Goal: a band gap of 4.398 eV (within 0.020 eV) for GeO2 (rutile), reached by changing the thickness of a film with (100) faces. Calculations were done with HSE06@PBE in GPAW. We did not relax the structures again. They had been relaxed earlier with LDA. Runs were only possible at 4.4, 6.6, 8.8 and 11 Å.

Starting at 6.6 Å, we obtained 4.166 eV. Too low. With only one point the direction was unclear, so we ran a second calculation at 11 Å, which gave 4.038 eV. The last step went the wrong way, so the next run was at 4.4 Å, on the other side. It gave 4.398 eV. That result met the target of 4.398 eV, and no further runs were made.